Search for a specified effective hole mass in crystals of space group C2/m

Using PBEsol in GPAW, we calculate the effective hole mass of 14 crystals of space group C2/m one by one until a value of 1.902 mₑ, within 0.100 mₑ, is found. Earlier calculations give the band gap for every candidate, as listed in the following table.

```
candidate,band gap (eV)
Rb2GeSe3,1.4
Ta2CdO6,3.6
Sc4AlInN6,0.9
Sc2AlIn3N6,1.7
Cs2GeSe3,1.6
TaAlO4,4.0
Al4SiO8,4.5
Li2ScBiS4,1.4
NaSc2AgO4,2.3
Sc3Al3In2N8,1.1
Si3SnO8,3.3
MgV2O6,2.5
SiGe2SnO8,1.8
Al2Ga2GeO8,2.9
```

The choice of candidates follows a trend from earlier results for crystals of space group C2/m: a larger band gap mostly comes with a larger effective hole mass.

MgV2O6 is calculated first and gives an effective hole mass of 3.405 mₑ. To lower the result, we select Sc4AlInN6, with a smaller band gap of 0.9 eV. Its value is 0.486 mₑ. The linear estimate from the last two results places the target near a band gap of 1.7 eV. The closest remaining candidate is Sc2AlIn3N6, at 1.7 eV, which yields 0.541 mₑ. The value is too low. We therefore turn to NaSc2AgO4, whose band gap is larger at 2.3 eV, and obtain 1.835 mₑ. NaSc2AgO4 meets the target with 1.835 mₑ, after four runs.